La3YO6 (R-3): locating a target volume per atom as a function of biaxial strain in the (0001) plane

The biaxial strain in the (0001) plane at which the volume per atom of La3YO6 (R-3) reaches 17.646 Å³, within 0.020 Å³, is determined from PBE calculations performed with VASP 6.6.1. No settings other than -3, -2, -1 and 0 % were available for the calculations.

A value of 17.518 Å³ results from the initial calculation at -1 %. 0 % was tried next, because the value so far was too low and stretching a crystal usually gives it more volume. It gave 17.656 Å³. The tolerance is therefore satisfied, and the search was completed after two runs. An interpolated setting of about -0.07 % is obtained for a value of exactly 17.646 Å³.